The task is to find the strain along [11-20] under uniaxial stress at which the density of TiTaTe4 (P-3m1) reaches 8.20 g/cm³, within 0.01 g/cm³. We answer this with PBE+D3(BJ) calculations in VASP. Only the settings -4.5, -3, -1.5 and 0 % can be used for runs.

A first run at 0 % yields 8.10 g/cm³.

So far the result is too low, and stretching a crystal usually lowers its density. The search therefore moves to -1.5 %, on the side that corrects this, and obtains 8.16 g/cm³.

Fitting a straight line to the last two runs places the target at about -2.5 %. We take -3 %, the nearest available setting, which yields 8.21 g/cm³.

That is close enough to 8.20 g/cm³ to fall within the tolerance, and the search stops after three runs.